The runs below search for the strain along [100] under uniaxial stress that gives SiO2 (C2) a transverse strain of 0.194 %, allowing 0.040 % either way. They were done with PBE in the unnamed plane-wave code. The data set contains runs for -2, -1, +1 and +2 %, and for no other settings.

A first run is made at -2 %. It gives 0.383 %. At this point the value is too high. The search continues on the side given by the fact that a crystal that is stretched in one direction usually shrinks across it, which leads to -1 % and a result of 0.195 %. That lies close enough to the target of 0.194 %, so no further runs are needed.